The target was a longitudinal speed of sound of 3.443 km/s, within 0.100 km/s, among 14 crystals of space group P2/m. Each candidate was calculated separately with PBEsol in the unnamed code. Earlier calculations had already given the volume per atom of every candidate. These values were as follows.

| candidate | volume per atom (Å³) |
|---|---|
| Al5Co | 14.34 |
| LuScF6 | 12.83 |
| CaCuAuSn2 | 22.40 |
| Mg2AlIn | 21.12 |
| Ge4Te2SeS | 22.88 |
| WMo3 | 15.42 |
| NbWMo2 | 15.88 |
| Pb2SeS | 27.02 |
| LuYF6 | 14.08 |
| LaLuF6 | 15.58 |
| ScVMo2 | 15.66 |
| Pb4Te2SeS | 30.07 |
| TiTaNb2C4 | 10.73 |
| Sn4Te2SeS | 27.86 |

The choice of candidates followed earlier results for crystals of space group P2/m, in which a larger volume per atom mostly came with a lower longitudinal speed of sound.

1. LaLuF6 was calculated first and gave 4.612 km/s.
2. The result exceeded the target, and Mg2AlIn, whose volume per atom was 21.12 Å³, was chosen for its larger volume per atom. It gave 4.583 km/s.
3. The value lay above the target. Pb2SeS, with a larger volume per atom of 27.02 Å³, was calculated next and gave 3.496 km/s.

This crystal was the one sought, and no further candidates were examined.